The question is at which biaxial strain in the (001) plane the density of Zn3Te2Se (Cmc2_1) reaches 5.052 g/cm³, within 0.020 g/cm³. I answer it with PBE calculations in GPAW. The available runs cover 0, +1.5, +3 and +4.5 %, with nothing in between.

The first result, at 0 %, is 5.380 g/cm³. At this point the result is too high, and stretching a crystal usually lowers its density. That points to +3 %, and the run there gives 5.149 g/cm³. Drawing a straight line through the last two results, I expect the target near +4.3 %. I run the nearest available setting, +4.5 %, and get 5.038 g/cm³. That is within the tolerance, and the search stops here.